### Adjusting the biaxial strain in the (0001) plane to bring Ag3AsSe3 (R3c) to a target band gap

Search for the biaxial strain in the (0001) plane that brings the band gap of Ag3AsSe3 (R3c) to 0.732 eV, within 0.010 eV, using PBE+D3(BJ) calculations in CP2K. These calculations use geometries relaxed earlier with PBE. Calculations are limited to the settings -3, -2, -1 and 0 %.

First run at 0 %: 0.816 eV.

An end setting was used first and its value is too high. Only one side is left to search, and -1 % comes next, with 0.735 eV. This is close enough to 0.732 eV, so the search ends here, after two runs.